Matching a target effective electron mass within crystals of space group P3m1

Among 12 crystals of space group P3m1, we look for an effective electron mass of 0.336 mₑ within 0.020 mₑ, running PBEsol calculations in GPAW 26.7.0 for one candidate at a time.

For each candidate, the minimum direct gap is already known from earlier calculations:

| candidate | minimum direct gap (eV) |
|---|---|
| Al7InN8 | 1.421 |
| ZnPbS2 | 1.425 |
| CsTiTlCl6 | 2.166 |
| AlGa5As6 | 0.529 |
| ScIn2N3 | 0.720 |
| CuAgBr2 | 0.336 |
| Cd5HgS6 | 0.644 |
| Al3AsP2 | 2.338 |
| AlB2PN2 | 1.200 |
| Zn5Cd3S8 | 1.211 |
| LiInTe2 | 0.943 |
| Ag2PbAsI | 0.560 |

Earlier results for crystals of space group P3m1 show that those with a larger minimum direct gap mostly have a larger effective electron mass, and this guides the choice. First we calculate CuAgBr2 and obtain 0.116 mₑ. To bring the value up, we take Ag2PbAsI, a crystal with a larger minimum direct gap of 0.560 eV. The result is 0.116 mₑ. We are below the target and move to a larger minimum direct gap: ScIn2N3, at 0.720 eV, yields 0.132 mₑ. The result is too low, so we move to a crystal with a larger minimum direct gap: LiInTe2, with 0.943 eV. It gives 0.338 mₑ. This crystal is the one the search looks for, so it ends here.